Among 12 crystals of four elements, we are looking for one whose Young's modulus is 60 GPa, to within 9 GPa. Each candidate is calculated in turn with SevenNet-0 in SevenNet.

From earlier calculations, we already know the mean nearest-neighbour distance of each candidate. The table below lists these values.

| candidate | structure | mean nearest-neighbour distance (Å) |
|---|---|---|
| VW2MoC4 | Pmm2 | 2.17 |
| KMnCuN2 | P-4m2 | 2.10 |
| Si5Ge2SnC4 | P3m1 | 1.99 |
| MgZnGe2O6 | R3 | 1.92 |
| RbKHfCl6 | F-43m | 2.72 |
| K2TiWO6 | P4/mmm | 2.11 |
| NaLaCd4P4 | P2/m | 2.70 |
| KGeI2Br | P4/mmm | 3.09 |
| MnFe2NiPt2 | P4/mmm | 2.58 |
| Ca2VNiO6 | P4/mmm | 2.02 |
| InNiCuSb | Pm | 2.58 |
| CaNi4Si2Pb | P-6m2 | 2.48 |

Earlier results for crystals of four elements show that those with a larger mean nearest-neighbour distance mostly have a lower Young's modulus. We use this to guide the choice among the candidates.

The first candidate is VW2MoC4, and its Young's modulus comes out at 347 GPa.

The result is above the target. We therefore move to a larger mean nearest-neighbour distance and try KGeI2Br (3.09 Å), which gives 25 GPa.

The value lies below the target, so we turn to NaLaCd4P4, whose mean nearest-neighbour distance of 2.70 Å is smaller. It comes out at 60 GPa.

So this crystal is the one we were searching for, and we can stop here.